The search covers 17 crystals that contain palladium, with a target mean nearest-neighbour distance of 2.3947 Å and a tolerance of 0.0200 Å. Calculations are made with PET-OMat-S in UPET, one candidate at a time.

Known values of the mean atomic mass for all candidates are as follows.

| candidate | structure | mean atomic mass (u) |
|---|---|---|
| PdPt2 | P6_3/mmc | 165.5 |
| Fe2CoPd | P3m1 | 69.3 |
| FeCo6Pd | Pmm2 | 64.5 |
| K2PdF4 | I4/mmm | 37.2 |
| NiPdGe2 | Pmn2_1 | 77.6 |
| Mn2CoNi12Pd | I4/mmm | 61.2 |
| BaPd2As2 | Fmmm | 100.0 |
| ZrNi2PdSi4 | Pm | 53.4 |
| Ni3Pd2PtRu2 | Pmm2 | 98.3 |
| TaNb2PdSi4 | Pm | 73.2 |
| CoNi2Pd | P4/mmm | 70.7 |
| Ti2Ni3PdSi2 | Pmm2 | 54.3 |
| NiPdSi2 | P2_1 | 55.3 |
| Al2Ni5Pd | I4/mmm | 56.7 |
| AuPd | CsCl type | 151.7 |
| AlPd6BBi | P-6 | 98.4 |
| In8CoCuPd2 | I4/mmm | 104.5 |

The choice is guided by a trend seen in earlier results for crystals that contain palladium: the mean atomic mass and the mean nearest-neighbour distance mostly rise together.

First, NiPdGe2 is calculated. Its mean nearest-neighbour distance is 2.4406 Å. This is too high, so a crystal with a lower mean atomic mass is taken next: FeCo6Pd, with 64.5 u. It gives 2.4666 Å. The value for FeCo6Pd departs from the target despite the rule of thumb, indicating that the mean atomic mass is not decisive by itself. The search proceeds. Since the value is too high, ZrNi2PdSi4 is calculated next for its lower mean atomic mass of 53.4 u. The result is 2.3825 Å. With three runs made in total, this crystal is identified as the one sought.